Which of 10 crystals that contain hafnium has a mean nearest-neighbour distance of 2.6042 Å within 0.0200 Å? To answer this, candidates were calculated one after another using vdW-DF-C09 as implemented in SIESTA.

The table below lists the candidates together with their mean atomic mass, which is known in advance.

```
candidate          structure  mean atomic mass (u)
ZrHf2Se3S3                Cm                 86.81
Ba2HfTiO6             P4/mmm                 59.70
Hf2TeS3                 P3m1                 96.79
HfNbMoN3                Imm2                 68.23
HfPbO3      cubic perovskite                 86.74
HfTiGe2                 Cmmm                 92.90
Zr3HfN4                 Cmmm                 63.52
Mg2HfTiO6             P4/mmm                 37.10
Sr2HfTiO6              Fm-3m                 49.76
HfPtSe4                 C2/m                114.91
```

The choice of the next candidate draws on earlier results for crystals that contain hafnium, in which a higher mean atomic mass was mostly accompanied by a larger mean nearest-neighbour distance.

We began with HfNbMoN3, obtaining a mean nearest-neighbour distance of 2.1565 Å.

The value lies below the target. The next candidate, HfPtSe4, has a higher mean atomic mass of 114.91 u and yields 2.5853 Å.

Its value matches the target of 2.6042 Å within the tolerance, so this is the crystal being looked for.